The maximum zone-centre phonon frequency without LO shift of crystals of space group I4/mmm and a search for a set value

Which of 10 crystals of space group I4/mmm has a maximum zone-centre phonon frequency without LO shift of 352.6 cm⁻¹, within 10.0 cm⁻¹? We calculate the maximum zone-centre phonon frequency without LO shift for one candidate at a time, using PBEsol in GPAW 26.7.0.

Below is the mean nearest-neighbour distance of each candidate. These numbers are from earlier calculations.

```
candidate  mean nearest-neighbour distance (Å)
HfPd2Si2                                  2.46
VAl3                                      2.65
SrLi2Ga2                                  2.70
ZrTi2Si2                                  2.52
AlRh2                                     2.54
Zr4As4C                                   2.50
ZrAu2                                     2.89
ReGe2                                     2.68
Hf2Ag                                     2.97
BaCu2S2                                   2.54
```

Earlier results for crystals of space group I4/mmm show a trend. Those with a larger mean nearest-neighbour distance mostly have a lower maximum zone-centre phonon frequency without LO shift. I used this to choose the next candidate.

1. We start with Hf2Ag. The result is 163.6 cm⁻¹.
2. This is too low. So we pick a crystal with a smaller mean nearest-neighbour distance: SrLi2Ga2, with 2.70 Å. It gives 353.0 cm⁻¹.

This result is within the tolerance, so the search is over. This is the crystal we wanted.